How to find the biaxial strain in the (001) plane that gives ZrNbVN3 (Imm2) a wanted maximum atomic spin moment

At which biaxial strain in the (001) plane does the maximum atomic spin moment of ZrNbVN3 (Imm2) reach 1.75 μB, within 0.01 μB? We answer this with calculations using rSCAN in VASP. The geometry of each crystal comes from an earlier relaxation with PBEsol, a separate method. Runs are available at -2.4, -1.6, -0.8 and 0 % and at no other settings.

Our starting point is 0 %, which gives 1.86 μB.

The value from the first run, made at the end of the range, is too high. The remaining settings all lie on one side, so −1.6 % comes next. It yields 1.75 μB. That is within the tolerance, and no further runs are needed.